Zn6Te2Se3S (P3m1): lattice parameter c as controlled by pressure

Target: a lattice parameter c of 20.0728 Å ± 0.0200 Å for Zn6Te2Se3S (P3m1). The setting varied is pressure, and each run is a PET-OMat-S calculation in UPET 0.3.1. The available settings are limited to 0, 1.5, 3 and 4.5 GPa.

Starting at 0 GPa, the value obtained is 20.2441 Å.
It is known that pressure usually shortens the lattice parameters. As the value at this point was too high, 3 GPa was chosen next and returned 19.9088 Å.
A straight line through the last two runs reaches the target at about 1.5 GPa. The nearest available setting is 1.5 GPa, which gives 20.0661 Å.
As this is close enough to the target of 20.0728 Å, no further runs were needed.